# Finding the biaxial strain in the (001) plane at which Mn2CuAgSb2 (P-4m2) attains a chosen maximum atomic spin moment

I sought the biaxial strain in the (001) plane at which the maximum atomic spin moment of Mn2CuAgSb2 (P-4m2) reaches 3.884 μB within 0.007 μB, using PBE calculations in SIESTA 5.4.2. The crystal structures were relaxed beforehand with PBEsol. Calculations can be carried out only at the following settings: -0.75, 0, +0.75 and +1.5 %.

The first run, at +1.5 %, gave 3.926 μB. Starting from an extreme setting gave a value that was too high. With every remaining setting on one side, +0.75 % was tried next, and the result was 3.882 μB.

The result agrees with the target within the tolerance, and the search was complete after two runs. If I interpolate between the runs, I obtain about +0.784 % as the setting giving exactly 3.884 μB.